**Search for a given longitudinal speed of sound in crystals of space group I-4m2**

One candidate at a time, PBEsol runs in Quantum ESPRESSO look for a crystal among 10 crystals of space group I-4m2 with a longitudinal speed of sound of 3.3 km/s, within 0.2 km/s. Each candidate's mean nearest-neighbour distance, taken from earlier calculations:

| candidate | mean nearest-neighbour distance (Å) |
|---|---|
| LaYV2O8 | 1.819 |
| AlB2P3 | 2.054 |
| InB2P3 | 2.087 |
| AlGa2As2N | 2.246 |
| GaB2P3 | 2.051 |
| Zn3Hg2Te5 | 2.691 |
| MgCd2Te3 | 2.800 |
| MgHg2Te3 | 2.805 |
| Cd2HgSeS2 | 2.553 |
| Al3PN2 | 2.001 |

The choice is guided by earlier results for crystals of space group I-4m2: a larger mean nearest-neighbour distance has mostly come with a lower longitudinal speed of sound. The first candidate, MgHg2Te3, gives 2.9 km/s. To go up, the next choice is MgCd2Te3, whose mean nearest-neighbour distance of 2.800 Å is smaller. It gives 3.3 km/s. The result meets the target of 3.3 km/s, which ends the search with this crystal.